Which of 9 crystals of space group R3m that contain platinum has a volume per atom of 12.99 Å³, within 0.05 Å³? The volume per atom is calculated with EAM in LAMMPS, one candidate at a time. We already know the mean atomic mass of all candidates. Here it is:

```
candidate    mean atomic mass (u)
Ni2PdPt                    104.72
Fe2CoNi2Pt3                109.16
NiPd2Pt                    116.65
CoNiPt2                    126.95
AlCu3Pt                     82.54
Ni4PdPt2                   104.48
CoNi2Pt                     92.85
Ni2Cu4Pt                    80.95
Fe4CoNiPt2                  91.40
```

Among crystals of space group R3m that contain platinum, a higher mean atomic mass usually goes with a larger volume per atom. The search uses this as a guide. We start with NiPd2Pt. The calculation gives 14.00 Å³. This is above the target. A candidate with a lower mean atomic mass should help, and CoNi2Pt has one, at 92.85 u. Its result is 11.91 Å³. A linear estimate from the last two results points to a mean atomic mass near 105.15 u. The closest remaining candidate is Ni2PdPt, with 104.72 u. Its result is 12.99 Å³. Ni2PdPt meets the target with 12.99 Å³. That took three runs.